**Finding the biaxial strain in the (0001) plane that gives BaLiAs (P-6m2) a chosen maximum zone-centre phonon frequency without LO shift**

The goal is the biaxial strain in the (0001) plane at which BaLiAs (P-6m2) has a maximum zone-centre phonon frequency without LO shift of 354.08 cm⁻¹, to within 4.00 cm⁻¹. Each run uses SevenNet-l3i5 in SevenNet. Calculations can be done for -2.4, -1.2, 0, +1.2 and +2.4 % and for no other setting.

At -1.2 %, the result is 336.87 cm⁻¹. The value is too low, and one point gives no direction. A second run at +1.2 % gives 300.18 cm⁻¹. A straight line through the last two results points to -2.3 %. The nearest setting we can use is -2.4 %. It gives 356.58 cm⁻¹. This is within the tolerance. The search ends.